### Strain along a shortest lattice vector under uniaxial stress and the electron affinity of GaSe (single layer)

At which strain along a shortest lattice vector under uniaxial stress does the electron affinity of GaSe (single layer) come to 3.890 eV, within 0.008 eV? I used PBEsol calculations in GPAW 26.7.0 to find out. Calculations are possible at -0.8, 0, +0.8 and +1.6 % only, and at no other setting.

The first run, at 0 %, gives 3.779 eV. Since the result is too low and one run cannot show the direction, I ran a second calculation at -0.8 %. The result is 3.725 eV. A straight line through the last two runs reaches the target at about +1.64 %. The nearest setting available is +1.6 %, which gives 3.894 eV. The result meets the target of 3.890 eV within the tolerance, so the search ends after three runs.